At what strain along [11-20] under uniaxial stress does the uniaxial stress of In2Se3 (P6_1) come to -0.613 GPa, give or take 0.080 GPa? This search answers the question with PBEsol calculations run in VASP 6.6.1. Runs are available at -2.4, -1.2, +1.2 and +2.4 % and at no other settings.

The first run, at +1.2 %, gives 0.348 GPa. The value obtained so far is too high. Since more stretching needs more tensile stress, the next run uses -2.4 %, which gives -0.794 GPa. The target is bracketed by the runs at -2.4 % and +1.2 %. A run at -1.2 %, in between, gives -0.397 GPa. No setting reaches the target of -0.613 GPa. It lies between the results for the neighbouring settings -2.4 % and -1.2 %, but neither is within the tolerance. The closest is -2.4 %, with -0.794 GPa. A straight line between the two results would reach the target at about -1.9 %.

For reference, the runs are listed below in the order in which they were made.

```
strain (%),uniaxial stress (GPa)
1.2,0.348
-2.4,-0.794
-1.2,-0.397
```